Using PBE in Quantum ESPRESSO, we search for the biaxial strain in the (11-20) plane that gives TiSi4C5 (R3m) a band gap of 0.646 eV, within a tolerance of 0.020 eV. Calculations can be done at -2.4, -1.2, 0, +1.2 and +2.4 % and at no other settings.

At 0 %, the first result is 0.933 eV.

Too high so far. A second run at +1.2 %, to learn the direction, gives 0.786 eV.

Going by a straight line through the two latest runs, the target sits at about +2.3 %. We run at +2.4 % and obtain 0.650 eV.

This lands close enough to 0.646 eV, and we stop.